At which share of Ga replaced by In does the density of AlGa3O6 (R3) come to 6.5 g/cm³, within 0.1 g/cm³? Calculations with SevenNet-0 in SevenNet 0.13.0 answer this. The accessible settings are limited to 0, 33.3, 66.7 and 100 %.

The first run, at 0 %, gives 5.7 g/cm³.

The extreme setting used first gave a value below the target, so the search continues on one side only, with 66.7 %. The result is 6.3 g/cm³.

The last two runs, joined by a straight line, give an estimate of about 89 %. The next run is at 100 %, the nearest setting available, and gives 6.5 g/cm³.

This is within tolerance of the target, and the search ends.

All runs described above are listed below in the order in which they were made.

| share replaced (%) | density (g/cm³) |
|---|---|
| 0 | 5.7 |
| 66.7 | 6.3 |
| 100 | 6.5 |